### A target mean nearest-neighbour distance among crystals of space group R-3m that contain copper

Which of 9 crystals of space group R-3m that contain copper has a mean nearest-neighbour distance of 2.4897 Å, within 0.0300 Å? Calculations with vdW-DF-cx in VASP, one candidate at a time, can find out.

The mean atomic mass of every candidate is already known and is listed below.

| candidate | mean atomic mass (u) |
|---|---|
| NiCu | 61.12 |
| CuAg | 85.71 |
| CuPt | 129.31 |
| CuRhO2 | 49.61 |
| CuPd | 84.98 |
| InCuO2 | 52.59 |
| AlCu | 45.26 |
| YCuO2 | 46.11 |
| CuSn | 91.13 |

Among crystals of space group R-3m that contain copper, a higher mean atomic mass has mostly gone together with a larger mean nearest-neighbour distance in earlier results, and that pattern guides the search.

To begin, CuSn is calculated. Its mean nearest-neighbour distance is 2.7407 Å. Above the target, then. Next in line is CuPd, chosen for its lower mean atomic mass of 84.98 u, and it gives 2.6228 Å. Too high, then. Next is NiCu, whose mean atomic mass of 61.12 u is lower, and it yields 2.4798 Å. This crystal fits, and the search ends here.